**Which of the crystals that contain rubidium has the minimum direct gap we are after**

Among 9 crystals that contain rubidium, I looked for one with a minimum direct gap of 2.576 eV, within 0.200 eV, calculating one at a time with r2SCAN in GPAW. Before these calculations, I relaxed the structures with PBEsol.

Below is the mean atomic mass of each candidate, which was known beforehand.

```
candidate           structure  mean atomic mass (u)
RbNbO3                   P4mm                    45
CsRbTlSbCl6             F-43m                    76
RbYO2                    R-3m                    52
RbZnF3       cubic perovskite                    42
RbAgO                  P4/nmm                    70
RbLaO2                   R-3m                    64
RbInBr4                P2_1/c                    87
Rb2MoO4                spinel                    47
RbGeI2Br                   Cm                    98
```

The guide here was a trend from earlier results for crystals that contain rubidium, in which a higher mean atomic mass mostly comes with a smaller minimum direct gap.

First up was RbGeI2Br, with a result of 0.859 eV. Too low, so I picked RbInBr4, whose mean atomic mass of 87 u is lower. Its result was 2.510 eV. That puts it within the tolerance, so I stopped the search with this crystal.